We look for the thickness of a film with (11-20) faces that brings the minimum direct gap of MgZnO2 (R3m) to 2.167 eV. A deviation of 0.010 eV is allowed. The method is PBE, in VASP. We can run the calculation at 4.9, 6.5, 8.2 and 9.8 Å only.

The first run is at 8.2 Å. It gives 2.005 eV. This is below the target. With only one run, the direction is unclear. So we also run at 6.5 Å. The result is 2.109 eV.

This moved toward the target, but not far enough. The next run is at 4.9 Å. It gives 2.165 eV. The result is close enough to 2.167 eV. The search ends after three runs.